Target formation energy: candidates among crystals that contain iridium

Among 10 crystals that contain iridium, we look for a formation energy of −0.768 eV/atom within 0.080 eV/atom, calculating one candidate after another with PBEsol in Quantum ESPRESSO.

The table lists the mean nearest-neighbour distance for each candidate, taken from earlier calculations.

| candidate | structure | mean nearest-neighbour distance (Å) |
|---|---|---|
| Sr2IrSnO6 | P4/mmm | 2.1507 |
| Ca2IrO4 | Cmce | 2.0640 |
| AlAg2Ir2As | P4mm | 2.4945 |
| Ir2Se3 | Pbcn | 2.4438 |
| IrWGe2 | Heusler | 2.6560 |
| Al2Ir | P-62m | 2.5692 |
| Al2Ir | I4_1/amd | 2.5837 |
| GaIr | CsCl type | 2.6135 |
| Co2RhIr | P3m1 | 2.4889 |
| PtIrSi | half-Heusler | 2.4327 |

In earlier results for crystals that contain iridium, the mean nearest-neighbour distance and the formation energy mostly rose together, with a larger mean nearest-neighbour distance matching a higher formation energy. This informs which candidate comes next. The calculation for Sr2IrSnO6, the first candidate, yields a formation energy of −1.927 eV/atom. Since the value is below the target, we turn to Ir2Se3, with a larger mean nearest-neighbour distance of 2.4438 Å. It returns −0.267 eV/atom. This is too high, so the next candidate has a smaller mean nearest-neighbour distance: PtIrSi, with 2.4327 Å. It gives −0.691 eV/atom. The target is met by PtIrSi, at −0.691 eV/atom.